### The biaxial strain in the (111) plane at which GaAs (zinc blende) reaches a target density

The density of GaAs (zinc blende) is to be brought to 5.193 g/cm³, within 0.020 g/cm³, by adjusting the biaxial strain in the (111) plane. Each setting is calculated with PBE using VASP 6.6.1. Calculations are available only at the following settings: -3, -1.5, 0, +1.5 and +3 %.

Starting at +1.5 %, the result is 4.942 g/cm³. It is known that stretching a crystal usually lowers its density. With the current value too low, the next run therefore uses -1.5 % and returns 5.183 g/cm³. The result agrees with the target of 5.193 g/cm³ within the tolerance, so the search stops here.